The question here is at which pressure the density of TaSbS4 (Cm) reaches 6.13 g/cm³, within 0.03 g/cm³. I answered it with PBE+D3(BJ) calculations in VASP. I could run the calculations only at the following settings: 0, 1.5, 3 and 4.5 GPa.

The starting point was 0 GPa, where the value came out as 5.57 g/cm³. It is known that pressure raises the density. Because the current value was too low, this pointed to 3 GPa as the next setting, and the run there gave 5.99 g/cm³. From a straight line through the previous two runs, I estimated about 4.0 GPa. The nearest setting available was 4.5 GPa, where the value came out as 6.15 g/cm³. The result meets the target of 6.13 g/cm³ within the tolerance, which ended the search after three runs.

For reference, every run mentioned in this article appears in the table below, in the sequence in which it was made.

| pressure (GPa) | density (g/cm³) |
|---|---|
| 0 | 5.57 |
| 3 | 5.99 |
| 4.5 | 6.15 |